## Looking through crystals of space group C2/m for a given density

The task here is to find, among 9 crystals of space group C2/m, a crystal whose density is 4.68 g/cm³ within 0.30 g/cm³. Each candidate is calculated in turn with r2SCAN in VASP.

The table below gives the mean atomic mass of each candidate, which is known beforehand.

```
candidate   mean atomic mass (u)
HfNb2N3                       68
TaPd5                        119
Al3NiPtRu                     73
Ti3TaMn4                      68
Ge6Te2SeS3                    72
Au4PIO4                      101
Na2MoO3                       32
HfNbRe2                      161
Sc2Sn2O7                      40
```

The search is guided by a trend seen in earlier results for crystals of space group C2/m, namely that those with a higher mean atomic mass mostly also have a higher density. The first candidate is Ge6Te2SeS3. Its density is 5.24 g/cm³. Since the value is too high, we choose HfNb2N3, which has a lower mean atomic mass of 68 u. The calculation yields 10.10 g/cm³. For HfNb2N3 the value has moved the wrong way, although the mean atomic mass suggested otherwise. This is a reminder that the mean atomic mass is only a rough guide, and the search continues. We are above the target, so a crystal with a lower mean atomic mass comes next. For Na2MoO3, with 32 u, the value is 4.75 g/cm³. This is close enough to the target of 4.68 g/cm³, so this is the crystal we set out to find.